The aim is to find, among 10 crystals of space group Cm, one with a minimum direct gap of 2.1 eV ± 0.1 eV. Candidates are calculated one by one with WC in SIESTA.

For each candidate, the formation energy from earlier calculations is shown in the table.

```json
[
  {"candidate": "Mg3Cd3Se2S4", "formation energy (eV/atom)": -1.06},
  {"candidate": "MgZnO2", "formation energy (eV/atom)": -2.12},
  {"candidate": "Ga4P3F3", "formation energy (eV/atom)": -1.26},
  {"candidate": "Ga4N3F3", "formation energy (eV/atom)": -1.33},
  {"candidate": "Al2SiGeO7", "formation energy (eV/atom)": -2.70},
  {"candidate": "Zn5SeS4", "formation energy (eV/atom)": -0.78},
  {"candidate": "KMg2ScF8", "formation energy (eV/atom)": -3.54},
  {"candidate": "Zr2HfTiO8", "formation energy (eV/atom)": -3.48},
  {"candidate": "Zn3CdSe4", "formation energy (eV/atom)": -0.58},
  {"candidate": "Zr2HfSiO8", "formation energy (eV/atom)": -3.27}
]
```

Earlier results for crystals of space group Cm show that those with a higher formation energy mostly have a smaller minimum direct gap. This guides the choice.

1. A first calculation on Zn3CdSe4 gives 1.1 eV.
2. This is too low. A crystal with a lower formation energy is next: Ga4N3F3, with -1.33 eV/atom. It gives 0.8 eV.
3. This goes against the rule of thumb: Ga4N3F3 moved the value away from the target. So the formation energy alone does not decide it. We continue. To bring the value up, a crystal with a lower formation energy is chosen. This is MgZnO2 (-2.12 eV/atom), which gives 2.0 eV.

This meets the target of 2.1 eV. The search ends here.